Matching a wanted volume per atom within crystals of four elements: a computational search

Which of 11 crystals of four elements has a volume per atom of 33.8 Å³, within 0.6 Å³? We calculate the volume per atom one candidate at a time with r2SCAN+D3(BJ) in GPAW 26.7.0. Each candidate's mean atomic mass is already available, as shown below.

| candidate | mean atomic mass (u) |
|---|---|
| AlGa2P2N (P3m1) | 40.4 |
| AlBSbN (P-6m2) | 43.4 |
| ZrSnSe2S2 (Cm) | 72.0 |
| Al6Ga2Te3Se5 (Pm) | 67.4 |
| GeSnSe3S (Pm) | 76.7 |
| CsMgBiH6 (P3m1) | 41.4 |
| GaIn2SeS3 (P3m1) | 67.8 |
| AlGaIn2Te4 (P3m1) | 104.6 |
| In2BSb2As (P3m1) | 93.1 |
| NbW3Se3S5 (Pm) | 86.8 |
| SiGeBi2Te6 (P31m) | 128.4 |

Earlier results for crystals of four elements show that those with a higher mean atomic mass mostly have a larger volume per atom, which guides our choice among them. The first result, for ZrSnSe2S2, is 24.6 Å³. Since the value falls short, we try SiGeBi2Te6, whose mean atomic mass is higher at 128.4 u. It gives 33.7 Å³. This crystal fits the search, and no further candidates need to be checked.